# Selecting from lanthanum-doped crystals by substitution energy

The question is which of 11 lanthanum-doped crystals has a substitution energy of −1.04 eV, within 0.09 eV. The substitution energy is calculated for one candidate at a time with SevenNet-l3i5 in SevenNet 0.13.0.

From earlier calculations, the distances to the site's neighbours of the candidates are as follows.

```
candidate  crystal structure                                                               defect  mean distance to neighbours (Å)
BaRh2            cubic Laves                                           La-doped, cell of 24 atoms                             3.27
GdO              zinc blende                                           La-doped, cell of 32 atoms                             2.78
BaTiO3                   R3m   La-doped, −1% biaxial strain in the (0001) plane, cell of 35 atoms                             2.79
MgZn2O3               Cmc2_1                                           La-doped, cell of 24 atoms                             2.28
CaH2CClO3               C2/m                                           La-doped, cell of 32 atoms                             2.56
YSb              zinc blende                                           La-doped, cell of 32 atoms                             3.13
HfSiC2                  P3m1                                           La-doped, cell of 48 atoms                             2.39
Lu2Al8Co              P4/mmm                                           La-doped, cell of 33 atoms                             3.05
HfNb3O6                  R-3                                           La-doped, cell of 40 atoms                             2.36
Ca2Ge                 I4/mmm  La-doped, +1.5% biaxial strain in the (001) plane, cell of 24 atoms                             3.13
Ba4Ta2O9              P6_3/m                                           La-doped, cell of 30 atoms                             2.40
```

For lanthanum-doped crystals, earlier results point to a link: a larger distance to the site's neighbours usually comes with a lower substitution energy. The search uses this as a guide.

For La-doped BaTiO3, the first candidate, the substitution energy comes out as −1.35 eV. Too low. Next comes La-doped GdO, whose distance to the site's neighbours is smaller, at 2.78 Å, and its result is −1.19 eV. Since the result is below the target, the next candidate has a smaller distance to the site's neighbours. The choice is La-doped CaH2CClO3 (2.56 Å), which gives −0.96 eV. Its value matches the target of −1.04 eV within the tolerance, so the search ends here.